The task is to find, among 8 crystals of space group P3m1, a crystal whose longitudinal speed of sound is 4.9 km/s. A deviation of 0.1 km/s is allowed. The calculations use Stillinger-Weber in LAMMPS, one crystal after another.

The mean atomic mass of each candidate is already known. It is listed below.

| candidate | mean atomic mass (u) |
|---|---|
| ZnHg3Se2S2 | 111.15 |
| Zn3TeSeS | 72.46 |
| Cd5HgTe3S3 | 103.47 |
| Zn2Cd4Se3S3 | 76.12 |
| Cd3TeSeS | 95.98 |
| Cd3HgSeS3 | 89.12 |
| Zn2CdTe3 | 104.33 |
| Hg3TeSeS | 140.07 |

Earlier results for crystals of space group P3m1 show that those with a higher mean atomic mass mostly have a lower longitudinal speed of sound. We use this to choose the next candidate.

First we calculate Cd5HgTe3S3. This gives 3.7 km/s. The value is below the target. The next candidate should have a lower mean atomic mass. We take Zn3TeSeS, whose mean atomic mass is 72.46 u. The result is 5.3 km/s. A straight line through the last two results puts the target at a mean atomic mass of about 80.21 u. Of the crystals left, Zn2Cd4Se3S3 comes nearest, with 76.12 u. It gives 4.6 km/s. After three runs, the search ends without a match for 4.9 km/s. The mean atomic mass we need lies between 72.46 u and 76.12 u. This follows from the results and the rule that guided the search. No untried candidate lies in that window. The closest value we found was 4.6 km/s, for Zn2Cd4Se3S3.